The aim of this search is to find the strain along [110] under uniaxial stress at which the volume per atom of CdTe (zinc blende) reaches 36.71 Å³, within 0.02 Å³. The question is answered with MACE-MPA-0 calculations in MACE 0.3.16. For this question, the available settings are -1.6, -0.8, 0, +0.8 and +1.6 %. Runs at any setting in between cannot be made.

The first calculation, at +0.8 %, gives 36.91 Å³. So far the value is too high. Since stretching a crystal usually gives it more volume, the next setting should lie on the side that corrects this, and -0.8 % was chosen. It gave 36.71 Å³. This is within the tolerance, and the search ends here after two runs.